Among 11 crystals of space group Pmm2, I searched for one with a formation energy within 0.1000 eV/atom of -2.7534 eV/atom, calculating the candidates one at a time with MACE-MPA-0 in MACE. The table below lists the mean nearest-neighbour distance of each candidate, taken from earlier calculations.

```
candidate     mean nearest-neighbour distance (Å)
TaPt2Mo                                    2.7587
TiTaCo5Ru                                  2.5621
MgCoPI                                     2.3571
Ca2ZrSnO6                                  2.0987
Sc2GaAuGe2                                 2.6724
Zr2HfGeO8                                  2.0159
Hf2TiMoSi4                                 2.5981
Ba10Al10InSn                               3.1886
Zr2HfSnO8                                  2.0723
Zr2TiNbSi4                                 2.6307
Zr2HfSiO8                                  1.9836
```

Among crystals of space group Pmm2, earlier results show that those with a larger mean nearest-neighbour distance mostly have a higher formation energy. I used this to guide the choice.

1. The first candidate is Zr2HfSnO8, and its formation energy comes out as -3.0717 eV/atom.
2. That is too low, so I turned next to a crystal with a larger mean nearest-neighbour distance: Ca2ZrSnO6, whose mean nearest-neighbour distance is 2.0987 Å. It gives -2.7773 eV/atom.

This crystal is the one I was looking for.